This entry records a search over share of N replaced by As for BN (zinc blende). The target is a density of 3.50 g/cm³, within 0.08 g/cm³, and each run is a vdW-DF3-opt2 calculation in Quantum ESPRESSO. The available runs cover 0, 25, 50, 75 and 100 % and nothing in between.

Starting at 25 %, I obtain 4.27 g/cm³. That is too high, and one run does not tell me which way to go, so I try 0 % next. It gives 3.48 g/cm³. This lies close enough to the target of 3.50 g/cm³, and I stopped after two runs. By interpolation between runs, the value would be exactly 3.50 g/cm³ at about 0.6 %.